# Finding the biaxial strain in its plane at which AsP (single layer) reaches a target electron affinity

Target: an electron affinity of 3.993 eV for AsP (single layer), within 0.009 eV. Setting to vary: biaxial strain in its plane. Each value is calculated with PBE+D3 in Quantum ESPRESSO. Before these calculations, the structures had been relaxed with PBEsol. The setting is limited to a fixed set. It can take -1.5, -0.75, 0, +0.75 and +1.5 %, and nothing in between.

The first run is at -0.75 %. It gives 3.945 eV.

That is below the target. A single run cannot tell the direction, so we also try -1.5 %. It gives 3.989 eV.

Close enough. The search stops after two runs.